At what share of Bi replaced by Sb does the longitudinal speed of sound of Sn2Bi2O7 (Fd-3m) reach 6.026 km/s within 0.050 km/s? Runs with SevenNet-0 in SevenNet settle this. Calculations are available only at 25, 50, 75 and 100 %, so the answer must be chosen from these settings.

The search begins at 25 % with a value of 5.551 km/s. The opening run, at the outermost setting, returned a value that is too low. The remaining candidates all lie on one side of it, so 75 % follows, with a result of 5.920 km/s.

A straight line through the last two runs reaches the target near 89 %. The nearest available setting, 100 %, gives 6.163 km/s. Neither 75 % nor 100 % reaches 6.026 km/s within the tolerance, although their results enclose it and the two settings are neighbours. The better of them is 75 %, giving 5.920 km/s. A straight line between their results meets the target at about 86 %.

The table below lists all runs described above, in the order in which they were performed.

| share replaced (%) | longitudinal speed of sound (km/s) |
|---|---|
| 25 | 5.551 |
| 75 | 5.920 |
| 100 | 6.163 |